# Determination of the thickness of a film with (11-20) faces required for a target work function in HfNbCN (R3m)

For HfNbCN (R3m), the thickness of a film with (11-20) faces required to bring the work function to 3.49 eV, within 0.02 eV, was established by a series of PBEsol calculations with VASP 6.6.1. The search is limited to the values 4.8, 6.3, 7.9 and 9.5 Å, at which calculations can be performed.

A first run at 4.8 Å gave 3.76 eV. The first run sat at the edge of the available settings and exceeded the target. The search therefore moved inward to 6.3 Å, where the result was 3.67 eV. A further step in the same direction was taken to 7.9 Å, because the previous one had fallen short. This gave 3.49 eV. The deviation from the target of 3.49 eV is smaller than the tolerance, and the search was stopped at this point.